Matching a wanted bulk modulus within crystals that contain tantalum

Among 11 crystals that contain tantalum, find one with a bulk modulus of 167 GPa (tolerance 8 GPa). Calculations: PET-OMAD-S in UPET 0.3.1, one candidate per run.

Here are the candidates with their formation energy, taken from earlier calculations:

```
candidate	structure	formation energy (eV/atom)
TaMo3N4	C2/m	-0.7620
TaPd5	C2/m	-0.4431
HfTaC2	P4/nmm	-0.8790
Ta2Nb2VN5	P-6m2	-1.3343
Ta6AlSnC4	P-6m2	-0.5692
ZrTaN2	P-6m2	-1.6450
Ta5SbAs3	Cm	-0.4700
Zr2TiTaSi8	Amm2	-0.6510
Ta6SnSb	Pm-3	-0.1226
TaNbTe5	Pm	0.0353
Ta3Nb	P4/mmm	0.0014
```

Going by past results for crystals that contain tantalum, those with a higher formation energy mostly show a lower bulk modulus, and the candidate is chosen accordingly.

1. First up: TaPd5, giving 208 GPa.
2. Too high. A higher formation energy should help, so Ta6SnSb (-0.1226 eV/atom) comes next and yields 184 GPa.
3. Above the target. A higher formation energy is tried with Ta3Nb (0.0014 eV/atom), which gives 168 GPa.

Ta3Nb does it, with 168 GPa against the target of 167 GPa. Total: three runs.